The task is to find the strain along [100] under uniaxial stress at which Ta4Nb4As3P5 (Pm) has a mean nearest-neighbour distance of 2.548 Å, within 0.001 Å, using PET-MAD-S 1.6 calculations in UPET 0.3.1. Runs are possible at -0.8, 0, +0.8 and +1.6 %, and at no other settings.

At 0 %, the starting point, the result is 2.543 Å. The result so far is too low, and physics points the way: stretching a crystal usually moves its atoms apart. Moving accordingly to +0.8 % gives 2.545 Å. The last two points, joined by a straight line, suggest about +2.00 %. Taking the nearest setting, +1.6 %, the result is 2.548 Å. That is within the tolerance, so the search ends after three runs.